**Searching among crystals of space group P4/mmm that contain oxygen for a given mean nearest-neighbour distance**

The question was which of 10 crystals of space group P4/mmm that contain oxygen would reach a mean nearest-neighbour distance of 2.15 Å, to within 0.01 Å. To answer it, the mean nearest-neighbour distance was calculated for one candidate after another with PBEsol, using VASP.

The mean atomic mass of each candidate was already known and is listed in the following table.

| candidate | mean atomic mass (u) |
|---|---|
| BaEuHf2O6 | 74 |
| LaTiSeO2 | 60 |
| CsLaTi2O6 | 46 |
| CdSnSeO2 | 68 |
| Sr2TaInO6 | 57 |
| Sr2CdPdO4 | 57 |
| Sr3Ti2SnO9 | 41 |
| RbHf2GaO6 | 61 |
| La2ZnSnO6 | 56 |
| Ba2LaVCu2O8 | 51 |

The choice was guided by earlier results for crystals of space group P4/mmm that contain oxygen, in which a higher mean atomic mass was mostly found together with a larger mean nearest-neighbour distance. First, Ba2LaVCu2O8 was calculated, giving a mean nearest-neighbour distance of 2.08 Å. To bring the value up, a candidate with a higher mean atomic mass was needed. The choice was LaTiSeO2, at 60 u, and its result was 2.27 Å. The last two results, joined by a straight line, pointed to a mean atomic mass of about 54 u. The next candidate was therefore La2ZnSnO6, with 56 u, and it gave 2.13 Å. Since the result was below the target, I moved to a higher mean atomic mass and took Sr2TaInO6 (57 u). This gave 2.14 Å. This identified the crystal that had been sought, so no more candidates were checked.